For Mn2HgIr4Ge (R-3m), we look for the biaxial strain in the (0001) plane at which the strain normal to the plane comes to -1.9 %, within 0.3 %. Each run is a calculation with r2SCAN in the unnamed plane-wave code. Calculations are available only at the following settings: -3, -1.5, +1.5 and +3 %.

A first run at -3 % yields 3.2 %.

The value so far is too high. Since a crystal that is stretched in a plane usually gets thinner across it, the next setting should lie on the side this indicates, so we try +1.5 %. It gives -1.1 %.

A linear estimate from the last two runs puts the target at about +2.3 %. The nearest setting we can use is +3 %, and it gives -2.0 %.

With this, the target of -1.9 % is met within the tolerance, and the search is complete.